We have 11 crystals that contain titanium. We want one with a formation energy of −1.9045 eV/atom, give or take 0.1000 eV/atom. Each candidate is calculated separately with MACE-MPA-0 in MACE 0.3.16. First, the known values. Earlier calculations give each candidate's volume per atom, as listed here.

\begin{tabular}{lrr}
\hline
candidate & structure & volume per atom (Å³) \\
\hline
BaTi3Pb2O9 & P3m1 & 13.1 \\
Na2TiPbO4 & I-4m2 & 13.8 \\
ZrTi2NbSi4 & Pm & 15.7 \\
ZrTi5O6 & P-6 & 10.8 \\
HfTiSi2O8 & I-4m2 & 10.5 \\
Ti2MnAl2FeCu2 & P-4m2 & 13.2 \\
Ti2Al3Co & Pmm2 & 14.8 \\
TiPd6Si3Ge3 & P3m1 & 15.9 \\
Hf2TiN & Cmmm & 16.2 \\
LaTiAlSnO6 & F-43m & 11.7 \\
Ti3V2N5 & Immm & 9.1 \\
\hline
\end{tabular}

Earlier results for crystals that contain titanium show a trend. Those with a larger volume per atom mostly have a higher formation energy. We use this to guide the choice.

First up is ZrTi5O6, which gives −2.5042 eV/atom. The result is too low, so the next volume per atom should be larger. LaTiAlSnO6 has 11.7 Å³. It gives −2.8925 eV/atom. The rule of thumb fails for LaTiAlSnO6. Its result is further from the target. The volume per atom is only part of the picture. We fell short. So we pick Na2TiPbO4, which has a larger volume per atom of 13.8 Å³. The result is −1.9732 eV/atom. This is close enough. Na2TiPbO4 comes out at −1.9732 eV/atom. In total we needed three runs.